Screening crystals of space group R-3c for a chosen minimum direct gap

The task is to find, among 10 crystals of space group R-3c, a crystal with a minimum direct gap of 4.057 eV, give or take 0.200 eV. We compute the candidates one by one with PBE in SIESTA. We already have the mean nearest-neighbour distance of every candidate from earlier calculations. The table shows them.

| candidate | mean nearest-neighbour distance (Å) |
|---|---|
| Al2S3 | 2.4030 |
| K6Br4O | 2.8871 |
| IrF3 | 2.0333 |
| Ba4PtO6 | 2.3391 |
| AlF3 | 1.8317 |
| Cs6Br4O | 3.1817 |
| Lu2O3 | 2.2027 |
| Sc2O3 | 2.0747 |
| YAlO3 | 1.9796 |
| AlBO3 | 1.5015 |

We use a trend from earlier results for crystals of space group R-3c: where the mean nearest-neighbour distance is larger, the minimum direct gap is mostly smaller.

First candidate: Al2S3, with 2.690 eV.

That falls short. A smaller mean nearest-neighbour distance should help, so we take Sc2O3 with 2.0747 Å. It yields 4.218 eV.

This crystal fits, and the search is done after two runs.